The strain along [100] under uniaxial stress that gives Ga2AsP (Cmm2) a chosen minimum direct gap

The question here is at which strain along [100] under uniaxial stress the minimum direct gap of Ga2AsP (Cmm2) reaches 0.975 eV, within 0.005 eV. It is answered with LDA calculations in GPAW. All structures were first relaxed with PBEsol, and the properties were then calculated on those geometries. Calculations for this entry are available only at -3, -2, -1 and 0 %.

At 0 %, the starting point, the calculation yields 0.999 eV.
Too high at the extreme setting, so the next run moves inward. At -1 % the result is 0.976 eV.
With this the result falls inside the tolerance, so no further runs are needed.